## Tuning the minimum direct gap of SnPbO3 (Amm2) by strain along [001] under uniaxial stress

For SnPbO3 (Amm2), we look for the strain along [001] under uniaxial stress that gives a minimum direct gap of 2.019 eV within 0.010 eV. The minimum direct gap is calculated with PBE, using VASP. For this question, the set of allowed settings is fixed: -3, -2, -1 and 0 %.

We start at 0 %. The result is 1.807 eV. The result of the first run, made at the edge of the range of settings, was below the target. This leaves settings on one side only. Of these, −2 % is run next, with the result 1.979 eV. Continuing in the same direction, we run at −3 %. The result is 2.014 eV. This meets the target: at −3 %, the result is 2.014 eV.